This section records a search among 8 point defects in crystals that contain boron for one with a defect formation energy of 11.9 eV, within 0.2 eV. Each candidate was calculated in turn with r2SCAN+rVV10 in the unnamed code.

Values of the maximum shift of a host atom from earlier calculations are available for all candidates. They are listed here.

```
candidate,crystal structure,defect,max. shift of a host atom (Å)
Mg6Zn2BN,P4/mmm,"Zn vacancy, cell of 39 atoms",0.18
Mg3BN3,P4/mmm,"B vacancy, cell of 55 atoms",0.28
LaIr3B2,P6/mmm,"B vacancy, cell of 35 atoms",0.14
B6PN5,P31m,"N interstitial, cell of 37 atoms",0.59
BP,P6_3/mmc,"B vacancy, cell of 47 atoms",0.06
Sc3Al3GaIn4BN12,P3,"N vacancy (site 1 of 8), cell of 23 atoms",0.50
InBP2,P3m1,"B-on-P antisite (3-fold site), cell of 36 atoms",0.34
BN,zinc blende,"B interstitial, cell of 33 atoms",0.69
```

I relied on a trend seen in earlier results for point defects in crystals that contain boron: where the maximum shift of a host atom is larger, the defect formation energy is mostly higher as well.

I started with the Zn vacancy in Mg6Zn2BN, which gives 0.2 eV. The result lies below the target, so the next candidate was the N interstitial in B6PN5, with a larger maximum shift of a host atom of 0.59 Å. Its result is 6.1 eV. That is too low, so I turned next to a crystal with a larger maximum shift of a host atom: the B interstitial in BN, whose maximum shift of a host atom is 0.69 Å. It gives 12.0 eV. So this is the crystal that the search was meant to find, reached after three runs.